### Finding the biaxial strain in the (0001) plane that gives Zn3SeS2 (P3m1) the wanted minimum direct gap

Target: a minimum direct gap of 2.576 eV for Zn3SeS2 (P3m1), within 0.004 eV, to be reached by adjusting the biaxial strain in the (0001) plane. Runs use GLLB-SC in GPAW 26.7.0. Geometries come from an earlier relaxation with r2SCAN. The settings open to us are limited to 0, +1.5, +3 and +4.5 %.

Starting at 0 %: 2.584 eV. Since the first run was at the end of the range and already came out too high, the search can move in one direction only. +3 % gives 2.532 eV. The results at 0 % and +3 % bracket the target. A run at +1.5 %, in between, gives 2.573 eV. Target reached within the tolerance after three runs, so no further runs are needed.